Calculations with LDA, performed in SIESTA, were used to establish at which biaxial strain in the (001) plane the strain normal to the plane of Al2CuPt (P2/m) came to 1.266 % within a tolerance of 0.300 %. Only the settings -3, -1.5, +1.5 and +3 % were accessible to the calculations.

At +1.5 %, the initial calculation yielded −1.212 %.

The current value was too low, and because a crystal that is stretched in a plane usually gets thinner across it, the search turned to the side this implied. At −3 % the result was 2.900 %.

Drawing a straight line through the two most recent results gave an estimate of about −1.2 %. At −1.5 %, the nearest setting available, the value was 1.385 %.

The target was reached at −1.5 %, with a value of 1.385 %. The search had taken three runs.